The task was to set the pressure so that NaSbF6 (Fm-3m) had an elastic constant C12 of 9.2 GPa, within 0.7 GPa. Calculations with PBEsol in VASP 6.6.1 answered it. The answer had to come from runs at 0, 2.5, 5 and 10 GPa. Those were the only settings allowed.

First we tried 0 GPa. That gave 5.9 GPa. The first run sat at the edge of the available settings, and its value came out too low. That left one side to search. 5 GPa came next and gave 12.5 GPa. We drew a straight line through the last two results. It hit the target near 2.5 GPa. We ran the closest setting, 2.5 GPa, and got 9.1 GPa. That met the tolerance. The search was over after three runs.